**Finding a crystal with a chosen minimum direct gap among crystals that contain sodium**

Here we ask which of 12 crystals that contain sodium comes within 0.1 eV of a minimum direct gap of 1.5 eV. Calculations with RPBE in GPAW 26.7.0 are run for one candidate after another. Before these calculations, all structures were relaxed with PBE.

We already know the mean atomic mass of all candidates, as the following table shows.

```
candidate   structure  mean atomic mass (u)
Na2Hf2O5       P4/mmm                 53.66
K2NaNb3Se9       P3m1                 72.71
Na2TaNbO6      P4/mmm                 41.58
Na2AuP           Cmcm                 68.48
NaLaHf2S6        Amm2                 71.12
NaLaSeO           R3m                 64.22
Na2TaNbO6        P4/m                 41.58
NaLaZr2O6        Pmm2                 44.03
Na3BiSbCl9       P3m1                 51.34
Na2TaNbO6       Fm-3m                 41.58
NaC          I4_1/acd                 17.50
NaLiTaNbO6         R3                 39.98
```

For crystals that contain sodium, earlier results point to an opposite trend: a higher mean atomic mass mostly means a smaller minimum direct gap. That trend guides our choice.

We begin with Na2TaNbO6 (P4/m), which gives 2.3 eV. Too high. The next candidate should have a higher mean atomic mass, so we pick Na2Hf2O5, with 53.66 u, and get 2.7 eV. With Na2Hf2O5 we ended up further from the target, contrary to the rule of thumb. Clearly mean atomic mass does not decide everything, and we continue. We are too high, which points to a crystal with a higher mean atomic mass. With 71.12 u, NaLaHf2S6 fits, and it gives 1.5 eV. This is the crystal we were looking for.